One candidate at a time, the elastic constant C12 of 11 crystals that contain iodine is calculated with SevenNet-0+D3(BJ) in SevenNet 0.13.0 until one lies within 1.0 GPa of 15.9 GPa.

Each candidate's mean nearest-neighbour distance, known from earlier calculations, appears in the following table.

| candidate | structure | mean nearest-neighbour distance (Å) |
|---|---|---|
| LaBiI2O2 | P4mm | 2.7140 |
| Hg3PIO4 | P2_13 | 1.9786 |
| CsBaI3 | cubic perovskite | 3.5705 |
| KI | rock salt | 3.5100 |
| Zn2PI | R3m | 2.4149 |
| CsPbI3 | cubic perovskite | 3.4118 |
| BaZrI2O2 | P4mm | 2.6223 |
| CsSnI3 | cubic perovskite | 3.3342 |
| K2CaH2I2 | P4/mmm | 2.8032 |
| CaZrI2O2 | P4mm | 2.5252 |
| CsSrI3 | cubic perovskite | 3.4466 |

The choice draws on earlier results for crystals that contain iodine: those with a larger mean nearest-neighbour distance mostly show a lower elastic constant C12.

1. For BaZrI2O2, the first candidate, the elastic constant C12 comes out as 33.0 GPa.
2. The value lies above the target, so the search turns to a larger mean nearest-neighbour distance and takes CsSnI3, at 3.3342 Å. This gives 5.1 GPa.
3. Since the result is below the target, the next candidate has a smaller mean nearest-neighbour distance. The choice is K2CaH2I2 (2.8032 Å), which gives 14.9 GPa.

Here the search stops, since this crystal meets the target within the tolerance.